Which of 13 crystals of space group Imm2 reaches a band gap of 2.13 eV, to within 0.20 eV? Candidates are calculated in turn with G0W0@PBE in VASP 6.6.1. The crystal structures had been relaxed beforehand with PBEsol.

Each candidate comes with a known mean atomic mass, listed here.

\begin{tabular}{lr}
\hline
candidate & mean atomic mass (u) \\
\hline
AlGaInAs3 & 72.7 \\
Al3Sb2P & 59.2 \\
Al2GaSbP2 & 51.2 \\
KNO2 & 21.3 \\
Na2LiN3O6 & 15.9 \\
NaNO2 & 17.2 \\
Al2InAs3 & 65.6 \\
Ga2InAsP2 & 65.2 \\
Mg2Hg3Se5 & 104.5 \\
AgNO2 & 38.5 \\
In3AsP2 & 80.2 \\
Ga2InP3 & 57.9 \\
LiNO2 & 13.2 \\
\hline
\end{tabular}

For crystals of space group Imm2, earlier results link a higher mean atomic mass with a smaller band gap in most cases, which indicates where to look next.

The first candidate is Mg2Hg3Se5, with a band gap of 0.88 eV. A value that is too low calls for a lower mean atomic mass, so In3AsP2, whose mean atomic mass is 80.2 u, is calculated next, giving 0.82 eV. Contrary to the rule of thumb, In3AsP2 takes the value further from the target, which shows that the mean atomic mass alone does not decide it. The search goes on. The next candidate, Al2InAs3, has a lower mean atomic mass of 65.6 u, chosen because the last result was too low. Its result is 1.89 eV. A linear estimate from the last two results places the target near a mean atomic mass of 62.3 u. The closest remaining candidate is Ga2InAsP2 (65.2 u), which yields 1.49 eV. Ga2InAsP2 does not follow the rule of thumb, since its result lies further from the target. Factors besides the mean atomic mass play a part, and the search continues. The next candidate, Ga2InP3, has a lower mean atomic mass of 57.9 u, chosen because the last result was too low. Its result is 2.07 eV. This crystal meets the target of 2.13 eV, so the search ends after five runs.